Find, with r2SCAN+rVV10 in VASP, the pressure that gives Ge2SnPbTe5 (P3m1) a mean nearest-neighbour distance of 2.9303 Å within 0.0009 Å. Only the settings 0, 0.5, 1 and 2 GPa are available for runs.

A first run at 0 GPa yields 2.9350 Å.

Because pressure usually brings the atoms closer together, a value that is too high calls for 1 GPa. Result: 2.9264 Å.

Drawing a straight line through the last two results gives roughly 0.55 GPa. The closest setting, 0.5 GPa, yields 2.9305 Å.

The target of 2.9303 Å is met within the tolerance, and the search stops here.